Calculations with PBEsol in GPAW are used to identify the pressure that brings the change in volume per atom of Zn3GeO4 (Cm) to −7.107 %, within 0.200 %. Only the settings 2, 4, 6 and 8 GPa are accessible to calculation.

The first run, at 2 GPa, gives −2.270 %. A result above the target at the outermost setting leaves only one direction open for the search. The calculation proceeds to 4 GPa, which gives −4.177 %. The last two runs, joined by a straight line, indicate the target at roughly 7.1 GPa. The closest setting that can be used is 8 GPa, where the result is −7.217 %. The result is therefore close enough to the target of −7.107 %, and the search ends after three runs.